## Looking through crystals that contain barium for a target maximum zone-centre phonon frequency without LO shift

You wanted to know which of the 17 crystals that contain barium has a maximum zone-centre phonon frequency without LO shift of 265 cm⁻¹, within 40 cm⁻¹. Since the maximum zone-centre phonon frequency without LO shift has to be calculated for one candidate at a time, I ran them one after another with PBEsol in VASP 6.6.1.

The table below lists the volume per atom of each candidate, taken from earlier calculations.

```
candidate,structure,volume per atom (Å³)
BaAuSb,P6_3/mmc,30.0
Ba2CaTeO6,Fm-3m,14.8
BaAl2B2O7,R32,14.8
BaHF,half-Heusler,19.9
Ba3BPO3,P6_3/mmc,21.6
BaSn3,Cu3Au type,29.1
BaPtSb,P-6m2,29.0
Ba2LaPO6,Fm-3m,13.7
BaAlGe,I4_1md,27.1
Ba2PbO4,Pbam,17.5
BaNa4S2Cl2,P4/mmm,29.5
BaSrTiO4,I4mm,14.3
Ba2HfTiO6,P4/mmm,13.5
BaMg2As2,P-3m1,26.4
BaPtSi3,I4mm,19.2
BaCa2AsP,P4mm,35.3
BaCu2O2,I4_1/amd,16.3
```

Earlier results for crystals that contain barium show that those with a larger volume per atom mostly have a lower maximum zone-centre phonon frequency without LO shift, and I used this to guide the choice. To begin with I took BaPtSb, which gave 179 cm⁻¹. The value fell short, so I went on to BaAlGe, whose volume per atom of 27.1 Å³ is smaller. It came out at 295 cm⁻¹. That matches 265 cm⁻¹, so this crystal is the one the search was after.